For Mn3Ni7PdPt (Pmmm), we search for the pressure that gives a mean nearest-neighbour distance of 2.4883 Å, within 0.0010 Å, using PBEsol as implemented in Quantum ESPRESSO. We compute this quantity only at 0, 1.5, 3 and 6 GPa.

A first calculation at 6 GPa gives 2.4651 Å.

Because pressure usually brings the atoms closer together and the present value is too low, we choose 1.5 GPa as the next setting. It gives 2.4831 Å.

From a linear estimate, the target lies at about 0.2 GPa. The nearest setting we can use is 0 GPa, and it yields 2.4886 Å.

This result lies within the tolerance, and the search ends.